This search targets a strain normal to the plane of -0.35 %, within 0.07 %, for W4Se5S3 (Pm), varying the biaxial strain in the (001) plane. All runs use rev-vdW-DF2 in VASP. Calculations are available only at the following settings: -1.6, -0.8, +0.8 and +1.6 %.

At -0.8 %, the first run yields 0.36 %. It is known that a crystal that is stretched in a plane usually gets thinner across it. As the value was too high, the search moved to +1.6 %, and the result was -0.69 %. Linear estimation from the last two runs places the target near +0.82 %. The closest available setting, +0.8 %, gives -0.35 %. The result agrees with the target of -0.35 % within the tolerance, so no further runs were made.